We search for the pressure that brings the lattice parameter b of CuAsBr4 (C2/m) to 3.7696 Å, within 0.0020 Å, using PBE+D3 calculations in CP2K 2026.2. Only the settings 0, 0.5, 1 and 1.5 GPa are accessible to the calculations.

Starting at 0 GPa, the result is 3.8000 Å. Because pressure usually shortens the lattice parameters, a value that is too high points to the next setting, 0.5 GPa. It gives 3.7915 Å. By linear estimate from the last two runs, the target lies at about 1.79 GPa. The run at 1.5 GPa, the nearest setting available, gives 3.7689 Å. The result is within tolerance, which ends the search after three runs.